Screening crystals that contain zinc for a chosen band gap

The aim is to find, among 11 crystals that contain zinc, a crystal whose band gap is 5.5 eV to within 0.1 eV. Each candidate is calculated in turn with PBE0@PBE using GPAW. The crystal structures were relaxed beforehand with r2SCAN.

Below are the candidates together with their mean atomic mass, which is known already.

| candidate | mean atomic mass (u) |
|---|---|
| ZnCd2Br4F2 (Immm) | 72.0 |
| MgZnO2 (R-3m) | 30.4 |
| ZnCd2Br4F2 (P4/mmm) | 72.0 |
| Ba2ZnGe2O7 (P-42_1m) | 49.8 |
| Mg2Zn3CdO6 (Cm) | 37.8 |
| Zn3CdHg2S6 (Cm) | 75.2 |
| MgZn2CdSi2O8 (C2) | 32.3 |
| Sr2ZnWO6 (Fm-3m) | 52.0 |
| HfZn4SiO8 (I-4) | 42.6 |
| Zn3SeS2 (Cm) | 56.5 |
| ZnTe (P3m1) | 96.5 |

Since earlier results for crystals that contain zinc show that a higher mean atomic mass mostly comes with a smaller band gap, that relation is used to decide which candidate to try. Starting with ZnTe, the calculation gives 2.8 eV. As the result lies below the target, the search continues with Ba2ZnGe2O7, where the mean atomic mass is lower at 49.8 u, and obtains 5.9 eV. From a straight line through the last two points, the target should lie at a mean atomic mass of around 55.8 u. Zn3SeS2, at 56.5 u, is the closest of those left and gives 3.6 eV. A straight line through the last two results puts the target at a mean atomic mass of about 51.0 u. Of the remaining candidates, Sr2ZnWO6 comes closest at 52.0 u, and it gives 5.5 eV. The result for Sr2ZnWO6 is 5.5 eV, close enough to 5.5 eV, so the search stops there after four runs.